We search among 12 crystals that contain indium for one with a volume per atom of 21.02 Å³ within 0.60 Å³, computing one candidate after the other with PET-OMat-S in UPET 0.3.1. For each candidate, the mean atomic mass is already known:

```
candidate              mean atomic mass (u)
Y2AlInN4 (P-4m2)                       47.0
AlGa2In3P6 (P3m1)                      58.1
Y2InN3 (C2/c)                          55.8
In2NiF4 (I4/mmm)                       52.0
AlGa2InP4 (P3m1)                       50.6
Al4InP5 (R3m)                          37.8
InAlN2 (I-42d)                         42.5
Sc2Al2InN5 (Imm2)                      32.9
AlGaIn2P4 (P3m1)                       56.3
InSn (C2/m)                           116.8
AlIn3As4 (R3m)                         83.9
Sc3Al3Ga3In2BN12 (P3)                  34.7
```

We let earlier results guide the choice: for crystals that contain indium, the volume per atom is mostly larger where the mean atomic mass is higher.

First we compute AlGa2InP4 and find a volume per atom of 22.22 Å³. The value lies above the target, so the next candidate has a lower mean atomic mass: InAlN2 at 42.5 u, giving 13.06 Å³. The value lies below the target, so the next candidate has a higher mean atomic mass: Y2AlInN4 at 47.0 u, giving 15.23 Å³. We now compare the remaining candidates with the range that the search rule and the results define: a mean atomic mass between 47.0 u and 50.6 u. None of them lies inside it, and the search closes here. The nearest value so far is 22.22 Å³, for AlGa2InP4.